We look for the biaxial strain in the (0001) plane that brings the density of Si2GeC (R3m) to 3.553 g/cm³ (tolerance 0.010 g/cm³), calculating with PET-OMat-S in UPET. The available settings are 0, +1.5, +3 and +4.5 %, and no others.

A first run at +4.5 % comes out at 3.388 g/cm³. So far the result is too low. We know that stretching a crystal usually lowers its density. That points to +3 %, which gives 3.471 g/cm³.

Going by a straight line through the last two results, the target should be near +1.5 %. At +1.5 %, the nearest setting, we get 3.556 g/cm³. That matches 3.553 g/cm³ within the tolerance, so no more runs are needed.